# Screening of films that contain oxygen for a target electron affinity

It is to be found which of 10 films that contain oxygen reaches an electron affinity of 3.55 eV to within 0.10 eV. For this, r2SCAN calculations in VASP are run on one candidate at a time. All calculations were performed on structures previously relaxed with PBE.

For each candidate, the band gap has been determined in earlier calculations. These values are collected in the table below.

```json
[
  {"candidate": "SnSiO4(010)", "crystal structure": "Cmmm", "film": "6.5 Å", "band gap (eV)": 2.01},
  {"candidate": "SiCO4(110)", "crystal structure": "C222_1", "film": "13.5 Å", "band gap (eV)": 3.66},
  {"candidate": "Ta2O5(110)", "crystal structure": "Cmmm", "film": "14.9 Å", "band gap (eV)": 2.71},
  {"candidate": "TeO2(010)", "crystal structure": "P2_12_12_1", "film": "10.2 Å", "band gap (eV)": 3.26},
  {"candidate": "KClO3(100)", "crystal structure": "Pnma", "film": "6.9 Å", "band gap (eV)": 6.19},
  {"candidate": "CdSnO3(100)", "crystal structure": "C2/m", "film": "17.4 Å", "band gap (eV)": 1.13},
  {"candidate": "Al4GeO8(001)", "crystal structure": "C2/m", "film": "22.9 Å", "band gap (eV)": 2.52},
  {"candidate": "NbVO4(100)", "crystal structure": "I-4m2", "film": "7.8 Å", "band gap (eV)": 0.17},
  {"candidate": "TaAlO4(001)", "crystal structure": "C2/m", "film": "12.4 Å", "band gap (eV)": 4.32},
  {"candidate": "CaHfTeO2(100)", "crystal structure": "I4mm", "film": "3.8 Å", "band gap (eV)": 2.02}
]
```

In choosing candidates, use is made of earlier results for films that contain oxygen, in which a smaller electron affinity was mostly found where the band gap was larger.

A first calculation was made for SiCO4(110), giving 5.43 eV. That is too high, so the next candidate should have a larger band gap: KClO3(100), with a band gap of 6.19 eV. It gives 0.67 eV. According to a straight line through the last two results, a band gap of about 4.66 eV is needed. The nearest remaining candidate, TaAlO4(001) (4.32 eV), gave 2.84 eV. At this stage the search is considered complete, with no crystal found. The results so far, read together with the search rule, point to a band gap between 3.66 eV and 4.32 eV. No untried candidate is located in that range. Of all the results, the one for TaAlO4(001) came closest, at 2.84 eV. The total effort amounted to three runs.